**The band gap of SiGeSn2O8 (Pmmm) as the strain along [100] under uniaxial stress is varied**

The aim was a band gap of 2.855 eV for SiGeSn2O8 (Pmmm), within 0.010 eV, by varying the strain along [100] under uniaxial stress. Calculations used HSE06@PBE in GPAW. We took the structures from earlier relaxations with PBE. Only -1.6, -0.8, 0, +0.8 and +1.6 % are available as settings for the runs.

The first run, at 0 %, gives 2.719 eV. The value falls short of the target. A second run at +0.8 % gives 2.651 eV. A straight line through the last two runs reaches the target at about -1.60 %. The nearest available setting is -1.6 %, which gives 2.852 eV. This lies within the tolerance, which ends the search after three runs.